### Selecting from crystals that contain magnesium by Young's modulus

Calculations with PBEsol in ABINIT were made, one candidate at a time, to find which of 12 crystals that contain magnesium reached a Young's modulus of 42 GPa, within 3 GPa.

The table below lists the volume per atom of the candidates, as obtained in earlier calculations.

```
candidate         structure  volume per atom (Å³)
MgZn2TeS2              P3m1                  23.2
KMgF3      cubic perovskite                  12.8
Li5Mg3                 Cmmm                  20.0
MgAu              CsCl type                  17.3
Ba3MgO                Pm-3m                  33.6
MgZnSe2                P3m1                  24.2
MgS               rock salt                  17.4
LiMgRhSn              F-43m                  16.0
MgZnSe2                R-3m                  19.3
MgAgF3     cubic perovskite                  12.0
MgSe              rock salt                  20.2
MgCdSe2               P-4m2                  27.1
```

Earlier results for crystals that contain magnesium showed that those with a larger volume per atom mostly had a lower Young's modulus, and this guided the choice of candidates.

The first candidate was MgAgF3, whose Young's modulus came out as 102 GPa. To bring the value down, the search moved to a larger volume per atom: MgSe, with 20.2 Å³, gave 110 GPa. With MgSe, the value moved further from the target, against expectation. This indicated that other factors besides the volume per atom played a part, and the search continued. As the result lay above the target, Ba3MgO was taken next for its larger volume per atom of 33.6 Å³, and it gave 35 GPa. Since the result was too low, the next candidate was chosen with a smaller volume per atom. This was MgCdSe2 (27.1 Å³), which gave 41 GPa. This was the crystal that had been sought, and the search ended there.